The aim was to identify the thickness of a hydrogen-capped film with (0001) faces at which Si (P6_3/mmc) has a minimum direct gap of 1.17 eV, within 0.02 eV. To this end, PBE calculations were carried out with GPAW. Only the settings 6.4, 9.5, 12.7 and 15.9 Å could be sampled in the calculations.

A value of 1.67 eV resulted from the initial run at 6.4 Å. The first run sat at the edge of the available settings and exceeded the target. The search therefore moved inward to 12.7 Å, where the result was 1.26 eV.

As the target had not yet been reached, the setting was moved further to 15.9 Å, where 1.18 eV was obtained. Agreement within the tolerance was thereby reached after three runs, and the search was ended.

All runs described above are listed in the following table in the order in which they were performed.

```
thickness (Å)  minimum direct gap (eV)
6.4                               1.67
12.7                              1.26
15.9                              1.18
```